### Finding the share of Cd replaced by Zn that gives HgCdTe2 (P3m1) a chosen lattice parameter b

At which share of Cd replaced by Zn does the lattice parameter b of HgCdTe2 (P3m1) come to 4.56 Å, within 0.01 Å? This is answered with PBEsol in Quantum ESPRESSO. The calculations cover only the settings 0, 25, 50, 75 and 100 %.

Starting at 100 %, the value is 4.44 Å. Too low a result at the end of the range leaves only one direction open. The first run gave such a result. The next run therefore uses 50 %. It yields 4.52 Å. A straight line through the last two points crosses the target at about 25 %. The run at 25 %, the nearest setting, gives 4.56 Å. This is within the tolerance. The search ends here.